The task is to identify which of 13 crystals that contain ruthenium has a density of states near the Fermi level of 1.48 states/eV per atom, within 0.03 states/eV per atom. The density of states near the Fermi level is calculated for one candidate at a time with PBEsol in the unnamed plane-wave code.

Known values of the mean atomic mass for the candidates are as follows.

```
candidate,mean atomic mass (u)
CuRuW2 (I4/mmm),133
Ti4AlRu5 (P4/mmm),72
Ti3AlRu2 (P4/mmm),62
TaRu2Sn (Heusler),125
Ti2RuMo (P4/mmm),73
Sc4Al3Ru (Im-3m),45
PdRu (P4/mmm),104
VRu3 (P6_3/mmc),89
MgRu2 (cubic Laves),75
Ti2Al5Ru (P4/mmm),41
Ti2RuC (P6_3/mmc),52
NiRu6Mo3 (P3m1),95
BaCaRu2O6 (P4/mmm),48
```

Among crystals that contain ruthenium, a higher mean atomic mass has in earlier results mostly gone with a higher density of states near the Fermi level. The choice of candidates is guided accordingly.

1. Starting with Ti2RuC, the calculation yields a density of states near the Fermi level of 0.69 states/eV per atom.
2. To raise the result, the next crystal has a higher mean atomic mass: PdRu, at 104 u. Its calculation gives 1.48 states/eV per atom.

The search is therefore complete, with this crystal as the result after two runs.